The target is a band gap of 2.66 eV (within 0.02 eV) for Al3GaCd2S8 (C2). Calculations with revPBE in SIESTA locate the required biaxial strain in the (010) plane. Crystal structures were relaxed beforehand with r2SCAN. Within this study, simulations are restricted to 0, +1.5, +3 and +4.5 %.

Initially, at 0 %, the value is 2.78 eV. An initial calculation at the limit of the range gave a value above the target. Only settings in one direction are therefore left, and +3 % follows with 2.51 eV. Next comes +1.5 %, the setting closest to the linear estimate of about +1.3 %. It gives 2.65 eV. The result agrees with the target of 2.66 eV within the tolerance, and the search is complete.